The target was a maximum zone-centre phonon frequency without LO shift of 367 cm⁻¹, within 5 cm⁻¹, among 10 crystals of space group Pmm2 that contain phosphorus. Calculations used PBEsol in the unnamed code, one candidate at a time.

The table below records the bulk modulus of each candidate, taken from earlier calculations.

```
candidate   bulk modulus (GPa)
Al6Sb3AsP2                  66
GaIn5BiP5                   61
Ga6Sb3AsP2                  63
InBAsP                      90
AlTlAsP                     63
AlGaSbP                     66
Al5InP6                     83
AlGa3Sb3P                   58
In6Sb3AsP2                  51
GaIn5SbP5                   63
```

Among crystals of space group Pmm2 that contain phosphorus, a higher bulk modulus had mostly gone with a higher maximum zone-centre phonon frequency without LO shift in earlier results. The search used this as a guide, within crystals of space group Pmm2 that contain phosphorus only.

1. The first candidate was InBAsP, with a calculated maximum zone-centre phonon frequency without LO shift of 600 cm⁻¹.
2. The result lay above the target. The next candidate, AlGa3Sb3P, had a lower bulk modulus (58 GPa) and gave 369 cm⁻¹.

It matched 367 cm⁻¹ within the tolerance, which identified it as the crystal looked for. The search took two runs.